## Finding the share of Te replaced by S that gives BeTe (zinc blende) the wanted Young's modulus

At which share of Te replaced by S does the Young's modulus of BeTe (zinc blende) come to 140.00 GPa, within 3.00 GPa? Calculations with PBEsol in Quantum ESPRESSO answer this. Calculations can be run only at the following settings: 0, 25, 50, 75 and 100 %.

We start at 0 %, which gives 101.25 GPa. The starting setting sat at the edge of what is available, and the value it produced is too low. That leaves only settings on one side. Running 50 % next gives 124.59 GPa.

The straight line through the last two points crosses the target at about 83 %. Running at 75 %, the closest available setting, gives 140.69 GPa. With this result inside the tolerance, the search for 140.00 GPa is complete after three runs.